This section determines, by LDA calculations in GPAW, the biaxial strain in the (001) plane that brings the minimum direct gap of ZnCdTeSe (Pmm2) to 0.51 eV within 0.01 eV. Calculations are available only at the following settings: -2, -1, 0, +1 and +2 %.

The first run, at +2 %, gives 0.55 eV. With +1 %, the next run gives 0.53 eV. This setting was chosen because the first run, made at the outermost available setting, gave a value above the target, which leaves settings on one side only.

A straight line through the last two runs reaches the target at about 0.0 %. The nearest available setting is 0 %, which gives 0.51 eV. With this result the target of 0.51 eV is reached within the tolerance, and the search stops.